At what pressure does the volume per atom of W3MoSi8 (C2/m) reach 12.95 Å³, within 0.02 Å³? We answer this with PBEsol calculations in GPAW 26.7.0. Pick from 0, 2, 4 and 8 GPa. Those are the only settings we can run.

Our first setting is 0 GPa. It gives 13.39 Å³. With the value too high, we look to what we know: pressure lowers the volume per atom. This points to 2 GPa, which gives 13.28 Å³. Using a straight line through the last two runs, we expect the target near 8.0 GPa. The closest setting is 8 GPa, and it gives 12.96 Å³. This is close enough to the target of 12.95 Å³, and we stop after three runs.